The aim is to identify which of 8 crystals of space group P6_3mc has a band gap of 1.3 eV, within 0.1 eV. The band gap is calculated for one candidate at a time with PBE in VASP. The table below lists the formation energy of the candidates, as determined in earlier calculations.

```json
[
  {"candidate": "MgHgPtSi", "formation energy (eV/atom)": -0.34},
  {"candidate": "ZnCdSe2", "formation energy (eV/atom)": -0.64},
  {"candidate": "MoN", "formation energy (eV/atom)": -0.43},
  {"candidate": "MgCdSe2", "formation energy (eV/atom)": -0.93},
  {"candidate": "AlGa2N3", "formation energy (eV/atom)": -0.77},
  {"candidate": "MgS", "formation energy (eV/atom)": -1.42},
  {"candidate": "MgO", "formation energy (eV/atom)": -2.64},
  {"candidate": "MgSe", "formation energy (eV/atom)": -1.26}
]
```

The choice of candidates is guided by earlier results for crystals of space group P6_3mc, in which a higher formation energy mostly goes with a smaller band gap.

The search begins with ZnCdSe2, giving 0.6 eV. As the last result is too low, MgCdSe2, with a lower formation energy (-0.93 eV/atom), was calculated next and gave 1.3 eV. This is within the tolerance of the target, so this crystal is the one sought, and the search was ended after two runs.